# Searching crystals that contain silicon for a chosen minimum direct gap

This search goes through 8 crystals that contain silicon to find a minimum direct gap of 1.0 eV, within 0.2 eV. One candidate is calculated at a time, using PBEsol in Quantum ESPRESSO 7.5.

The candidates and their known mean atomic masses are as follows.

| candidate | structure | mean atomic mass (u) |
|---|---|---|
| Sr2Si | antifluorite | 67.78 |
| Mg2SiSnN4 | I-4 | 31.43 |
| HfSi3O8 | C2 | 32.56 |
| TiSi2SnO8 | I-4m2 | 29.23 |
| Si3Ge3N8 | P-6 | 29.59 |
| Al2SiO5 | P-1 | 20.26 |
| Cd4SiSnO8 | I-4 | 51.74 |
| TiSi2C3 | P6_3mc | 23.34 |

Among crystals that contain silicon, a higher mean atomic mass mostly goes with a smaller minimum direct gap, according to earlier results. The search uses this as a guide.

1. First comes HfSi3O8, with a minimum direct gap of 5.2 eV.
2. That is too high, so the next candidate has a higher mean atomic mass: Sr2Si, with 67.78 u. It gives 0.2 eV.
3. The result is below the target. A crystal with a lower mean atomic mass is next, Cd4SiSnO8 at 51.74 u, and it gives 1.0 eV.

The result meets the target value 1.0 eV. This crystal is the one sought, found after three runs.